Here we search for a minimum direct gap of 1.795 eV, within 0.050 eV, among 14 crystals of space group P3m1 that contain sulfur. Candidates are calculated one at a time with PBE+D3(BJ) in VASP.

From earlier calculations we already know the mean nearest-neighbour distance of every candidate. Here they are:

| candidate | mean nearest-neighbour distance (Å) |
|---|---|
| Mo3SnSe2S6 | 2.47 |
| HfSn3SeS7 | 2.58 |
| MgZn3Se2S2 | 2.38 |
| Sn4Se5S3 | 2.75 |
| Mo2TeS3 | 2.46 |
| Mg8Se3S5 | 2.46 |
| In8Se5S3 | 2.61 |
| TiSn3Se5S3 | 2.62 |
| HfTiS4 | 2.48 |
| Hf3PtSe5S3 | 2.56 |
| WMo2SeS5 | 2.42 |
| HfSn3Se6S2 | 2.67 |
| Zr2HfSeS5 | 2.56 |
| PtSn2Se2S4 | 2.56 |

For crystals of space group P3m1 that contain sulfur, a larger mean nearest-neighbour distance mostly goes with a smaller minimum direct gap, according to earlier results. This helps us decide which candidate to try.

For HfSn3Se6S2, our first candidate, the calculation gives 0.893 eV. The result is below the target. We therefore pick a crystal with a smaller mean nearest-neighbour distance, HfTiS4 (2.48 Å), and get 0.478 eV. HfTiS4 does not follow the rule of thumb and moves us away from the target. The mean nearest-neighbour distance is only a rough guide, so we carry on. We need a higher result, which points to a smaller mean nearest-neighbour distance. MgZn3Se2S2, with 2.38 Å, gives 1.775 eV. The result is within the tolerance, and this crystal is the one the search was after.